This part of the report searches for the strain along [100] under uniaxial stress that gives CsGeI2Br (Pmmm) a transverse strain of 0.16 %, within 0.03 %, based on calculations with PBE in GPAW 26.7.0. Only the settings -2, -1, +1 and +2 % were available for the runs.

The first run, at −2 %, gives 0.36 %. It is known that a crystal that is stretched in one direction usually shrinks across it. As the current value was too high, this pointed towards +1 %, and that run returned −0.17 %. The last two runs give a straight line that meets the target at roughly −0.9 %, and the run at the closest available setting, −1 %, gives 0.18 %. This is close enough to the target of 0.16 %, so the search ended after three runs.